For Al3Ir (R-3m), which thickness of a film with (11-20) faces gives a work function of 4.311 eV? Within 0.010 eV is close enough. Calculations with PBEsol in CP2K 2026.2 will tell. The calculations used structures already relaxed with a different method, r2SCAN. Only a fixed set of settings is allowed: 4.3, 5.8, 7.2 and 8.6 Å.

We start at 5.8 Å. The result is 4.455 eV.

That is too high. One run cannot show which way to go, so we try a second setting, at 7.2 Å. It gives 4.345 eV.

That step went the right way but not far enough. We go further, to 8.6 Å. This gives 4.317 eV.

The target is met, so the search finishes.

For reference, the runs are set out below in the order in which they were done.

```
thickness (Å)  work function (eV)
5.8                         4.455
7.2                         4.345
8.6                         4.317
```